### Searching crystals that contain yttrium for a target band gap

Out of 11 crystals that contain yttrium, we want one whose band gap comes to 3.34 eV, with a tolerance of 0.08 eV. The band gap is computed with r2SCAN in the unnamed code, one candidate after another. Earlier calculations give the formation energy for each of the candidates, as listed below.

```
candidate	structure	formation energy (eV/atom)
Y2Sc2Si3	P-6m2	-0.47
YPt5	P6/mmm	-0.75
YNbCd2O6	Fm-3m	-2.13
Y3GaN4	P-43m	-1.28
Lu2YAlN4	R3m	-1.74
LaLuY2O6	I-42m	-3.46
YB2C2	P4/mbm	-0.59
YAlCO	P6_3mc	-1.88
YGa2N3	P3m1	-0.80
YAlAsN	P3m1	-1.32
Y3MgN	Pm-3m	-0.85
```

Among crystals that contain yttrium, a higher formation energy mostly goes with a smaller band gap, according to earlier results. That helps us decide which candidate to try.

First we calculate Lu2YAlN4 and get 0.58 eV. Too low. We pick LaLuY2O6, whose formation energy is lower at −3.46 eV/atom, and obtain 3.32 eV. With this result, the crystal we were after has been found.